Goal: pick, from 13 crystals that contain arsenic, a crystal with an estimated Vickers hardness of 3.56 GPa within 0.09 GPa. The estimated Vickers hardness comes from PET-MAD-S 1.6+D3(BJ) runs in UPET, one candidate at a time. Earlier calculations give the bulk modulus of each candidate, as listed below.

| candidate | bulk modulus (GPa) |
|---|---|
| Al5SbAs3P (R3m) | 68 |
| Ga2In2Sb2AsP (P1) | 56 |
| Al4AsP3 (P-43m) | 79 |
| Ga3In2As4P (R3m) | 63 |
| AlGa2As3 (Cmc2_1) | 70 |
| Al4SbAsP2 (Pmm2) | 69 |
| GaAs (wurtzite) | 66 |
| AlIn2As2P (Cm) | 65 |
| GaInAs2 (R3m) | 60 |
| In5SbAs4 (I-4m2) | 55 |
| Al4AsP3 (Pm) | 81 |
| Al2InAsP2 (P3m1) | 72 |
| Ga5SbAs2P2 (R3m) | 67 |

Within crystals that contain arsenic, a higher bulk modulus mostly means a higher estimated Vickers hardness, as earlier results show. This trend steers the selection.

1. Starting with Al2InAsP2, we obtain 5.76 GPa.
2. The result exceeds the target. We move to a lower bulk modulus and take In5SbAs4 (55 GPa), which yields 3.53 GPa.

This crystal satisfies the target of 3.56 GPa within the tolerance, and the search closes after two runs.